Finding the strain along [100] under uniaxial stress that sets the minimum direct gap of Al2Ga3P5 (Cm)

The question is at which strain along [100] under uniaxial stress the minimum direct gap of Al2Ga3P5 (Cm) reaches 1.948 eV, within 0.008 eV. Calculations with LDA in Quantum ESPRESSO 7.5 answer it. Runs are available only at -3, -2, -1 and 0 %.

The first run, at 0 %, gives 1.861 eV. The starting setting was the most extreme one available. Its value fell short of the target. Settings on the far side do not exist, so the search moved the other way. With -2 %, the value is 1.971 eV. Since the target is between the results at -2 % and 0 %, the next run is at -1 %. It gives 1.931 eV. The search ends without a match. The target of 1.948 eV falls between the results for -2 % and -1 %. These are adjacent settings. Neither is within the tolerance. -1 % comes closest, at 1.931 eV. Interpolating linearly gives about -1.4 %.